Our target is a volume per atom of 17.6 Å³ for LaN (rock salt), within 0.2 Å³. We vary the share of La replaced by Y and calculate each setting with MS-B86bl in VASP. We restrict the search to 0, 25, 50, 75 and 100 %, since the setup allows runs at these settings only.

Our first run uses 50 % and returns 16.8 Å³. We are below the target, but one result cannot show the direction. A second run at 0 % gives 18.6 Å³. The last two runs define a straight line that meets the target at roughly 28 %. We take 25 %, the nearest available setting, and obtain 17.7 Å³. The result matches 17.6 Å³ within the tolerance, and the search stops after three runs.